Target: bulk modulus of 140.1 GPa ± 4.0 GPa among 9 crystals that contain vanadium. Candidates are calculated one by one with PET-OMat-S in UPET. Each candidate's formation energy is already known from earlier calculations, as listed below.

```
candidate         formation energy (eV/atom)
Ta6VSiC4 (P-6m2)                     −0.4909
ZrVN2 (Pmmn)                         −1.3511
Nb2VSn (Ama2)                        −0.1031
VFe (CsCl type)                      −0.1265
ScVInC (P-6m2)                       −0.4563
Nb3V2N5 (C2/m)                       −0.9523
HfV2WSi4 (Pm)                        −0.3712
VMnSi2 (P2_1)                        −0.4403
VNi3Si3Ge (Pm)                       −0.3225
```

Earlier results for crystals that contain vanadium show that those with a higher formation energy mostly have a lower bulk modulus. This guides the choice of the next candidate.

The first candidate is VFe. Its bulk modulus comes out as 207.0 GPa. The result is too high. Moving to a higher formation energy, Nb2VSn at −0.1031 eV/atom gives 140.4 GPa. This crystal matches the target within the tolerance, which ends the search after two runs.